Using r2SCAN in the unnamed plane-wave code, we calculate the density of states near the Fermi level of 12 crystals that contain cobalt, one at a time, until we find one at 0.19 states/eV per atom within 0.02 states/eV per atom. Before these calculations, all structures were relaxed with PBE. We already know the mean atomic mass of all candidates, as the following table shows.

```
candidate   structure  mean atomic mass (u)
CoAgPdPt         Pmmm                   117
FeCoNiPd         P4mm                    70
CoNiRuGe6        P3m1                    73
CoNiPd2O4        C2/m                    49
GaCoAgSb       Pmn2_1                    90
Eu3CoO4         Pm-3m                    72
Co2CuPd          P4mm                    72
La2FeCoSi2      P-4m2                    75
TiNbAl2Co4       R-3m                    54
Al2CoB6          R-3m                    20
CoNi3Si4           Pm                    43
Co2NiSi6       I4/mmm                    38
```

Earlier results for crystals that contain cobalt show that those with a higher mean atomic mass mostly have a higher density of states near the Fermi level as well. We use this to guide the choice among the candidates.

First up is La2FeCoSi2. Its density of states near the Fermi level is 0.50 states/eV per atom. The result is above the target. We therefore move to a lower mean atomic mass and try CoNiPd2O4 (49 u), which gives 0.35 states/eV per atom. Drawing a straight line through the last two results, we expect the target near a mean atomic mass of 21 u. The closest remaining candidate is Al2CoB6, at 20 u, which gives 0.20 states/eV per atom. With that, this crystal meets the target of 0.19 states/eV per atom, and no further candidates need checking.